Search over 13 crystals that contain indium for a Young's modulus of 80 GPa, within 4 GPa. Method: PET-OMAD-S. Program: UPET. One candidate per run.

Earlier calculations give the formation energy of each candidate:

```
candidate	structure	formation energy (eV/atom)
Al7InAs3P5	Cm	-0.4678
GaIn2As3	P3m1	-0.2113
Al3Ga5InSb3As6	P31m	-0.2439
In4As2PN	Pm	-0.0539
ScInN2	R3m	-0.8671
InB4Sb5	R3m	0.3804
HfInAg2	Heusler	-0.0878
TiInCu2	Heusler	-0.1515
LuInN2	P4/mmm	-0.7099
GaIn2N3	P3m1	-0.1454
In4SbAs3	P-43m	-0.1525
Ga3In4Sb7	R3m	-0.0776
In2SbP3	P-6m2	0.1135
```

For crystals that contain indium, earlier results indicate that the Young's modulus is mostly lower where the formation energy is higher. The search uses this to decide which candidate to try. ScInN2 is calculated first. It gives 122 GPa. Too high. Next is a crystal with a higher formation energy, LuInN2 at -0.7099 eV/atom. Result: 277 GPa. For LuInN2, the value moved the wrong way. The formation energy is not the only factor. The search goes on. Since the result exceeds the target, the next candidate is InB4Sb5, with a higher formation energy of 0.3804 eV/atom. Its result is 60 GPa. Too low. Next is a crystal with a lower formation energy, In2SbP3 at 0.1135 eV/atom. Result: 69 GPa. A linear estimate from the last two results gives a formation energy of about -0.2127 eV/atom. The nearest candidate left is GaIn2As3 (-0.2113 eV/atom). Result: 71 GPa. This is too low. The next candidate is Al3Ga5InSb3As6, whose formation energy is lower, at -0.2439 eV/atom. It gives 78 GPa. This is the crystal searched for. The search ends.